**WSi2 (I4/mmm): reaching a target electron mean free path at 300 K by varying the pressure**

For WSi2 (I4/mmm), we look for the pressure that brings the electron mean free path at 300 K to 53.8 nm, allowing a tolerance of 0.2 nm. Each run is an r2SCAN calculation in the unnamed plane-wave code. Only the following settings can be computed: 0, 2, 4 and 6 GPa.

We begin at 0 GPa, which gives 52.6 nm. Since the first run sat at an extreme setting and gave too low a value, only one direction is left to search. The next run used 2 GPa. It gave 53.7 nm. This value is close enough to the target, so the search is finished.